### Finding a crystal with a given Debye temperature among crystals that contain arsenic

The target is a Debye temperature of 297.49 K, with a tolerance of 10.00 K. There are 11 crystals that contain arsenic to choose from. We calculate them one at a time, with PBEsol in VASP. For each candidate, the mean nearest-neighbour distance has been calculated before. These values are collected below.

\begin{tabular}{lrr}
\hline
candidate & structure & mean nearest-neighbour distance (Å) \\
\hline
AlGa4Sb2As3 & R3m & 2.50 \\
SrLiAs & P-6m2 & 2.78 \\
Sc2AsO & R-3m & 2.40 \\
NaSr2AsI2 & P-6m2 & 3.17 \\
NbRuAs & half-Heusler & 2.56 \\
OsAsP & P2\_12\_12 & 2.37 \\
ScAlAs2 & P3m1 & 2.50 \\
Li2Be2SbAs & P-6m2 & 2.49 \\
B6Sb5As & Cm & 2.18 \\
AlGaIn2SbAs3 & Pmm2 & 2.54 \\
Mg3SbAs & Cmme & 2.71 \\
\hline
\end{tabular}

The mean nearest-neighbour distance is a good guide here. For crystals that contain arsenic, earlier results show that a larger mean nearest-neighbour distance mostly means a lower Debye temperature. We choose candidates with this in mind.

First we calculate OsAsP. The result is 483.94 K. This result is too high. So we pick a crystal with a larger mean nearest-neighbour distance. We choose Mg3SbAs, whose mean nearest-neighbour distance is 2.71 Å. It gives 297.13 K. That is a match. The crystal meets the target of 297.49 K, and the search ends after two runs.